# Searching crystals of space group R3 for a wanted Young's modulus

Here we search among crystals. There are 11 crystals of space group R3 to choose from. We want a Young's modulus of 160.69 GPa (within 6.00 GPa). Each calculation uses the unnamed code with PBE and covers one candidate. Before we start, here is the formation energy of each candidate, taken from earlier calculations.

```json
[
  {"candidate": "Mg2HfSnO6", "formation energy (eV/atom)": -2.588},
  {"candidate": "Sc2AlN3", "formation energy (eV/atom)": -1.528},
  {"candidate": "ScGa3O6", "formation energy (eV/atom)": -2.200},
  {"candidate": "Zr4TeS3O4", "formation energy (eV/atom)": -2.348},
  {"candidate": "Hf2AlCuO6", "formation energy (eV/atom)": -2.678},
  {"candidate": "Li2TaSbO6", "formation energy (eV/atom)": -2.160},
  {"candidate": "NaLi3Nb2Sb2O12", "formation energy (eV/atom)": -2.050},
  {"candidate": "Al3GaO6", "formation energy (eV/atom)": -2.679},
  {"candidate": "ScAlBi2O6", "formation energy (eV/atom)": -2.055},
  {"candidate": "ScIn3O6", "formation energy (eV/atom)": -2.008},
  {"candidate": "ScAl3O6", "formation energy (eV/atom)": -3.071}
]
```

Here a rule from crystals of space group R3 helps. As the formation energy goes up, the Young's modulus mostly goes down in these crystals. We choose accordingly.

We start with ScGa3O6. The result is 205.88 GPa.

Too high, so the next pick has a higher formation energy. That is ScIn3O6, at −2.008 eV/atom, and it comes out at 166.74 GPa.

Since the value exceeds the target, the next candidate should have a higher formation energy. This is Sc2AlN3, at −1.528 eV/atom, which yields 157.98 GPa.

This is close enough. Sc2AlN3, with 157.98 GPa, meets the target. We needed three runs.